This section looks for one among 9 crystals of two elements with a volume per atom of 21.94 Å³, within 0.80 Å³. Candidates are calculated one at a time with RPBE in GPAW 26.7.0. The candidates and their known values of mean atomic mass are shown below.

```
candidate	mean atomic mass (u)
LaBi (rock salt)	173.9
GaSb (zinc blende)	95.7
Y2O3 (R-3c)	45.2
Ta2O5 (Cmmm)	63.1
MgTe (zinc blende)	76.0
YBi (rock salt)	148.9
YSi (Cmcm)	58.5
AlFe (CsCl type)	41.4
ZnSe (wurtzite)	72.2
```

For crystals of two elements, a higher mean atomic mass mostly goes with a larger volume per atom. The search uses this as a guide.

ZnSe is the first candidate. Its volume per atom is 24.44 Å³.

The result is too high. The next candidate is YSi, with a lower mean atomic mass of 58.5 u. It gives 22.10 Å³.

This is the crystal that was looked for. The search ends here.